The aim was to find the thickness of a hydrogen-capped film with (110) faces at which the electron affinity of SiC (zinc blende) came to 2.7 eV, within 0.1 eV. The runs used PBE+D3(BJ) in Quantum ESPRESSO 7.5. The calculations started from structures that had already been relaxed with PBE. Only a fixed set of settings was available for the simulations: 4.6, 6.2, 7.7 and 9.3 Å.

At 9.3 Å, the starting point, the result was 3.1 eV. The first run had used the setting at one end of the range, and its value came out too high. That left only settings on one side, so the next run used 7.7 Å, which gave 3.0 eV. The change was in the right direction but too small, so 4.6 Å was tried next and gave 2.5 eV. The target lay between the results at 4.6 Å and 7.7 Å, so the next run was at 6.2 Å, between them. It gave 2.7 eV. With that, the target of 2.7 eV was met, and the search stopped.